The aim is a Young's modulus of 76.68 GPa for AlAs (NiAs type), within 2.00 GPa, and the share of As replaced by Sb needed for it is determined by calculation (MACE-MPA-0, MACE). Calculations can be carried out only at the following settings: 0, 33.3, 66.7, 83.3 and 100 %.

A first run was made at 0 %, giving 91.33 GPa.

The first run used an extreme setting and gave too high a value. The search can therefore proceed in one direction only, and 66.7 % is selected next. The result is 53.68 GPa.

According to a straight line through the last two points, the target lies at about 26 %. A run at the nearest setting, 33.3 %, yielded 76.57 GPa.

The value is accepted, since it falls within the tolerance of the target. The search ends after three runs.